Among 12 crystals of three elements, the task is to find a crystal whose formation energy is −2.442 eV/atom to within 0.100 eV/atom. The formation energy is calculated with PBE, in Quantum ESPRESSO 7.5, candidate by candidate. The table gives the known mean atomic mass for every candidate.

```
candidate     structure  mean atomic mass (u)
TiPtGe     half-Heusler                   105
Cr2CoPb         Heusler                    93
MgCuF4             Cmmm                    27
BiFeO3             P4mm                    63
PdPt3Ge4             Pm                   123
HfMo2N3           P-6m2                    69
LaCo2Ge2         I4/mmm                    80
Ga2InBi3           P3m1                   147
Ti4PtSi3             Pm                    59
LaTaO4            P-4m2                    64
NiRuSi     half-Heusler                    63
HfTi3N4            C2/m                    47
```

In crystals of three elements, as earlier results show, a higher formation energy mostly accompanies a higher mean atomic mass. The search uses this as a guide. First comes HfTi3N4. Its formation energy is −1.725 eV/atom. Above target. Next is MgCuF4, whose mean atomic mass is lower, at 27 u. It returns −2.474 eV/atom. The search ends with this crystal, which meets the target after two runs.